## Searching among crystals that contain lithium for a chosen band gap

The task is to find, among 10 crystals that contain lithium, one with a band gap of 3.161 eV, give or take 0.200 eV. Candidates are calculated one by one with PBE+D3 in Quantum ESPRESSO. The structures used here come from an earlier relaxation with PBEsol, a different method from the one used for the values.

What we do know beforehand is the mean atomic mass of every candidate, as follows.

| candidate | mean atomic mass (u) |
|---|---|
| Li5SbO5 (C2/m) | 21.50 |
| Li5BiO (F-43m) | 37.10 |
| Li2CO3 (P2_1/m) | 12.31 |
| Li5AsO (F-43m) | 17.95 |
| LiBO2 (P2_1/c) | 12.44 |
| CsLi2CuO2 (I4/mmm) | 40.39 |
| Li5SbO (F-43m) | 24.64 |
| LiInTe2 (R-3m) | 94.24 |
| Li2Sn2C3 (R3m) | 41.05 |
| Li2TlCuO2 (I4mm) | 52.30 |

For crystals that contain lithium, past results indicate that the mean atomic mass and the band gap tend to move in opposite directions. A higher mean atomic mass therefore points to a smaller band gap, which informs the next choice.

1. The search opens with Li2TlCuO2, and the result is 0.216 eV.
2. Too low, so we turn to a lower mean atomic mass, choosing Li5SbO5 (21.50 u), which gives 3.181 eV.

That settles it: this is the crystal that meets the target of 3.161 eV.